Finding the biaxial strain in the (110) plane at which Si5GeN8 (I-4) reaches a chosen minimum direct gap

The aim here is to find the biaxial strain in the (110) plane at which the minimum direct gap of Si5GeN8 (I-4) reaches 3.449 eV, within 0.030 eV. This is done with calculations using PBEsol+D3(BJ) in SIESTA 5.4.2. A separate method, PBE, was used to relax the crystal structures before these calculations were made. Only a fixed set of settings is available for the runs, namely 0, +1, +2 and +3 %.

At +2 %, the first calculation gives 3.256 eV. This is lower than the target. To see which direction helps, a second run is made at +1 %, with a result of 3.447 eV. This meets the target of 3.449 eV within the tolerance, and the search ends.